Finding the strain along [100] under uniaxial stress at which HfWO5 (Pmn2_1) reaches a wanted volume per atom

At which strain along [100] under uniaxial stress does the volume per atom of HfWO5 (Pmn2_1) reach 14.44 Å³, within 0.01 Å³? We answer this with PET-OMat-S calculations in UPET. Runs can be performed at -3.6, -2.4, -1.2 and 0 %, but not at any intermediate setting.

Starting at 0 %, we obtain 14.59 Å³. The result so far is too high. Since stretching a crystal usually gives it more volume, we move to -1.2 %, which gives 14.52 Å³. A straight line through the last two runs reaches the target at about -2.6 %. The nearest available setting, -2.4 %, gives 14.45 Å³. This lies within the tolerance, which completes the search.